The question is which of 14 crystals that contain gallium has an elastic constant C11 of 55.71 GPa, within 7.00 GPa. I answer it by calculating the candidates one after another with SevenNet-l3i5 in SevenNet 0.13.0.

Here are the known values of the formation energy for the candidates, taken from earlier calculations.

| candidate | formation energy (eV/atom) |
|---|---|
| Ga2O3 (R-3c) | -1.8192 |
| Al2Ga4As3P3 (P3m1) | -0.4343 |
| Ga5As4P (R3m) | -0.3593 |
| AlGa6As4P3 (R3m) | -0.3942 |
| NbMnGaCo (F-43m) | -0.2703 |
| Ga2In3AsP4 (R3m) | -0.2769 |
| ZnGa2O4 (spinel) | -1.7770 |
| Ga4Sb2AsP (R3m) | -0.2172 |
| GaCuF4 (R-3m) | -1.8922 |
| ZnGa2Ir2 (I4/mmm) | -0.0898 |
| ZnGa4CdO8 (F-43m) | -1.6945 |
| MgGaInO4 (R3m) | -2.0067 |
| Al2Ga4P3N3 (P3m1) | -0.3500 |
| GaInBi2 (P4_2/nmc) | 0.0528 |

For crystals that contain gallium, the elastic constant C11 is mostly lower where the formation energy is higher, according to earlier results. This guided my choice.

I started with Ga2In3AsP4. Its elastic constant C11 comes out as 110.01 GPa.

Above target, so the next candidate is ZnGa2Ir2, with a higher formation energy of -0.0898 eV/atom. It gives 94.04 GPa.

The value is above the target. I therefore chose GaInBi2, with its higher formation energy of 0.0528 eV/atom, and got 34.64 GPa.

None of my three runs produced the crystal I was after. The results and the search rule place its formation energy between -0.0898 eV/atom and 0.0528 eV/atom, and no untried candidate on my list has a value there. The closest was GaInBi2, with 34.64 GPa.